The question is which pressure brings the minimum direct gap of HgS (P3_221) to 1.319 eV, within 0.020 eV. It is answered with PBEsol+D3(BJ) in GPAW 26.7.0. Before these calculations, all structures had been relaxed with HSE06+D3. Values are available at 0, 0.5, 1, 1.5 and 2 GPa. Other settings have no entries.

The first run, at 0 GPa, gives 1.619 eV. The first result, from an end setting, was too high. Settings on one side are all that is left. We try 0.5 GPa next. The result is 1.506 eV.

A straight line through the last two runs reaches the target at about 1.33 GPa. The nearest available setting is 1.5 GPa. It gives 1.306 eV. The target is met within the tolerance. The search ends after three runs.